At which strain along [111] under uniaxial stress does the minimum direct gap of BAs (zinc blende) reach 2.59 eV, within 0.04 eV? Calculations with LDA in Quantum ESPRESSO answer this. Runs could be performed at 0, +1.2, +2.4 and +3.6 % and at no other settings.

At 0 %, the first run yields 3.29 eV. With the first run placed at the extreme end of the range and its result too high, the search could only move in one direction. +2.4 % was therefore tried next, giving 2.85 eV. Drawing a straight line through the last two results puts the target near +3.8 %, so the next run is at +3.6 %, the closest setting available. It gives 2.59 eV. That result is within the tolerance, and no further runs were needed.